This section describes a search among 12 crystals that contain bismuth for one whose effective electron mass equals 0.69 mₑ, within 0.03 mₑ. Each candidate is calculated individually with r2SCAN in VASP. Values of the band gap from earlier calculations are available for each candidate and are shown in the table below.

| candidate | structure | band gap (eV) |
|---|---|---|
| ScIn3Bi2N6 | C2 | 0.7 |
| TaBiO4 | Cmmm | 2.1 |
| Bi4Se4I3Br | Pm | 1.8 |
| Cs2AgBiI2Br4 | I4/mmm | 1.3 |
| BiBr3 | P6_3/m | 3.0 |
| TaAl2BiO8 | P2 | 2.1 |
| Al2In2BiAs3 | Pm | 0.3 |
| NaTi2BiO6 | R3 | 3.0 |
| La2AlBiO6 | C2/m | 2.8 |
| Ba2BiAsO6 | Fm-3m | 2.0 |
| Ba2Ca2BiSbS | I4mm | 0.9 |
| NaPb2BiO6 | P4mm | 0.6 |

Among crystals that contain bismuth, a larger band gap has mostly been found together with a larger effective electron mass in earlier results, and the search is directed accordingly.

The search begins with NaTi2BiO6. Its effective electron mass is calculated to be 1.46 mₑ.

Since the result exceeds the target, the next candidate should have a smaller band gap. Cs2AgBiI2Br4, at 1.3 eV, is selected and yields 0.27 mₑ.

From the last two results, a linear estimate indicates a band gap of approximately 1.9 eV. The next candidate is therefore Bi4Se4I3Br (1.8 eV), with the result 0.36 mₑ.

As the result is too low, a candidate with a larger band gap is taken next. For TaBiO4 (2.1 eV), the calculation gives 0.67 mₑ.

With this result the search is complete after four runs. The crystal matches 0.69 mₑ within the tolerance.